# Using share of W replaced by Mn to steer CoWP (Pnma) toward a chosen density

This search concerns CoWP (Pnma): which share of W replaced by Mn gives a density of 11.27 g/cm³, within 0.30 g/cm³? Each run is a PBE calculation in VASP. We can only run the calculations at 0, 25, 50, 75 and 100 %.

The search opens with a run at 100 %, which gives 7.11 g/cm³.

The value from the first run, made at the extreme setting, is too low. With only one direction left, we take 75 % next. The result is 8.47 g/cm³.

Following a straight line through the two latest results, the target should lie near 24 %. The run at 25 %, the nearest setting, gives 11.11 g/cm³.

This meets the target of 11.27 g/cm³ within the tolerance. The search is complete.